# Finding the strain along [010] under uniaxial stress that sets the volume per atom of MgCu2SiSe2S2 (Fmm2)

For MgCu2SiSe2S2 (Fmm2) we seek the strain along [010] under uniaxial stress that brings its volume per atom to 20.81 Å³, allowing a tolerance of 0.01 Å³. The calculations are run with optB88-vdW in VASP. The calculations can be carried out only at the following settings: 0, +1, +2 and +3 %.

A first calculation at 0 % yields 20.64 Å³. As the current value is too low and stretching a crystal usually gives it more volume, the search moves to +1 %. This gives 20.70 Å³.

The straight line through the last pair of points crosses the target at about +2.8 %, so the next run is at +3 %, the nearest setting. It yields 20.81 Å³. This meets the target of 20.81 Å³ within the tolerance, and the search ends after three runs.